## Finding the share of S replaced by Se at which Ta3S4 (C2/m) reaches a target density

At which share of S replaced by Se does the density of Ta3S4 (C2/m) reach 9.8 g/cm³, within 0.1 g/cm³? This section answers the question with MACE-MPA-0 calculations in MACE 0.3.16. Calculations are available only at 0, 25, 50, 75 and 100 %.

At 100 %, the starting point, the value is 10.2 g/cm³. A value that is too high at the extreme setting of the range leaves only one direction open. The search continued with 75 % and obtained 10.1 g/cm³.

This moved toward the target without reaching it. Continuing in the same direction to 50 % gives 9.8 g/cm³. This meets the target 9.8 g/cm³ within the tolerance, and no further run is needed.